At which biaxial strain in the (001) plane does the maximum zone-centre phonon frequency without LO shift of Zn3TeS2 (I-4m2) reach 281.3 cm⁻¹, within 0.9 cm⁻¹? This is answered by calculations with SevenNet-0 in SevenNet. Within this protocol, a run can be made at each of -4.5, -3, -1.5 and 0 %, and at no setting outside this list.

The first run, at 0 %, gives 270.8 cm⁻¹. The starting setting was the most extreme one available, and the value it produced was too low. It follows that the answer must lie among the settings on one side only. The next step therefore takes -1.5 %, with the result 276.7 cm⁻¹.

A linear estimate from the last two points puts the target near -2.7 %, so the run is made at -3 %, the closest setting available, and gives 281.7 cm⁻¹. With this the target of 281.3 cm⁻¹ is met within the tolerance, and the search is complete.

For reference, every run from the steps above is collected here in the order it was made.

```json
[
  {"strain (%)": 0, "max. phonon at Γ, no LO shift (cm⁻¹)": 270.8},
  {"strain (%)": -1.5, "max. phonon at Γ, no LO shift (cm⁻¹)": 276.7},
  {"strain (%)": -3, "max. phonon at Γ, no LO shift (cm⁻¹)": 281.7}
]
```